**SiC (P3m1): the biaxial strain in the (0001) plane that gives the wanted mean nearest-neighbour distance**

Calculations with MACE-MPA-0 in MACE 0.3.16 are used to find the biaxial strain in the (0001) plane at which SiC (P3m1) has a mean nearest-neighbour distance of 1.8772 Å, to within 0.0010 Å. No settings other than -1.6, -0.8, 0, +0.8 and +1.6 % were considered in the runs.

At 0 %, the first run yields 1.8995 Å.

The result is too high, and stretching a crystal usually moves its atoms apart. The next setting is therefore −1.6 %, for which 1.8771 Å is obtained. The target of 1.8772 Å is met within the tolerance, and the search is stopped.